A target Debye temperature among crystals of space group R3m

This search looks for a crystal with a Debye temperature of 193 K, within 9 K, among 10 crystals of space group R3m. The Debye temperature is calculated with MACE-MPA-0 in MACE, one candidate at a time.

For each candidate, the volume per atom is already known from earlier calculations. The table shows these values.

| candidate | volume per atom (Å³) |
|---|---|
| TaSiC2 | 12.351 |
| Cd4HgS5 | 26.482 |
| AlCuO2 | 11.568 |
| GeTe | 28.588 |
| BiSb6As | 31.924 |
| TaNbSiC | 14.266 |
| Li4ZnAg2Sn | 16.950 |
| ZrHf4C4N | 12.476 |
| Zn4CdHg3Se8 | 27.085 |
| Ge2Sn5C3 | 21.212 |

In earlier results for crystals of space group R3m, the volume per atom and the Debye temperature mostly move in opposite directions. Candidates with a larger volume per atom are therefore expected to have a lower Debye temperature. This guides the choice. The search starts with GeTe. The result is 174 K. This result is too low. The next candidate therefore has a smaller volume per atom. It is Zn4CdHg3Se8, with a volume per atom of 27.085 Å³. Its result is 183 K. A straight line through the last two results puts the target at a volume per atom of about 25.415 Å³. Among the remaining candidates, Cd4HgS5 comes nearest, at 26.482 Å³. It gives 190 K. The target of 193 K is met by this crystal. The search stops after three runs.